**Selection of a crystal with a given formation energy from crystals of space group R-3m**

It is to be determined which of 14 crystals of space group R-3m reaches a formation energy of -1.14 eV/atom, with a tolerance of 0.08 eV/atom. The calculations are run one candidate at a time in Quantum ESPRESSO 7.5, with PBE. The mean nearest-neighbour distance of each candidate, known from earlier calculations, is listed in the table below.

```
candidate   mean nearest-neighbour distance (Å)
Hf3RuN4                                  2.2229
WMo                                      2.7233
Sc5Al2N7                                 2.1848
NbCu                                     2.7532
Ta4NbC5                                  2.2339
Na2Hf3Cl8                                2.6333
NbAl                                     2.8918
Bi4Te3                                   3.1278
Ti4CN3                                   2.1267
InCd2Ag4Sn                               2.9382
PtRh                                     2.7517
TaAl                                     2.8884
NaSbF4                                   2.3147
Mg6ZnSe7                                 2.7390
```

Previous calculations on crystals of space group R-3m mostly show a higher formation energy for those with a larger mean nearest-neighbour distance. The search was guided accordingly.

A first calculation for PtRh yields 0.00 eV/atom. With the result above the target, Ta4NbC5 is calculated next, as its mean nearest-neighbour distance of 2.2339 Å is smaller. This yields -0.65 eV/atom. The result is above the target. Sc5Al2N7, whose mean nearest-neighbour distance is smaller (2.1848 Å), is calculated next, and -1.66 eV/atom is obtained. The value lies below the target, and a candidate with a larger mean nearest-neighbour distance is taken: Hf3RuN4 (2.2229 Å), which gives -1.20 eV/atom. The target of -1.14 eV/atom is met within the tolerance, so this crystal is the one that was looked for.